Which share of Sc replaced by Bi gives Sc2GeTe2Se2 (Pmm2) a lattice parameter a of 5.9543 Å, within 0.0100 Å? Runs with MACE-MPA-0 in MACE settle it. The search is limited to 0, 25, 50, 75 and 100 %, as runs at other settings are not possible.

Starting at 100 % gives 5.9743 Å. Starting at the extreme setting left a value that is too high. Every remaining setting lies on one side. The next run uses 50 % and gives 5.7951 Å.

With the target between 50 % and 100 %, 75 % is tried next. It gives 5.9242 Å. The search ends without a match. The target of 5.9543 Å falls between the results for 75 % and 100 %, which are adjacent settings, and both miss the tolerance. 100 % comes closest at 5.9743 Å. Linear interpolation puts the target near 90 %.